For MgZnO2 (P-6m2), we need the pressure at which its isotopically pure lattice thermal conductivity at 300 K comes to 33.03 W/(m K) within 0.30 W/(m K). We find it with PBEsol runs in VASP. Any run has to use one of 0, 1.5, 3 and 4.5 GPa.

At 0 GPa, the first result is 28.92 W/(m K). Starting from an extreme setting left just one direction open once the first value proved too low. Next in line is 1.5 GPa, which yields 30.74 W/(m K). The linear estimate from the last two runs is about 3.4 GPa. At 3 GPa, the nearest setting available, the result is 32.98 W/(m K). The target of 33.03 W/(m K) is thus met within the tolerance after three runs.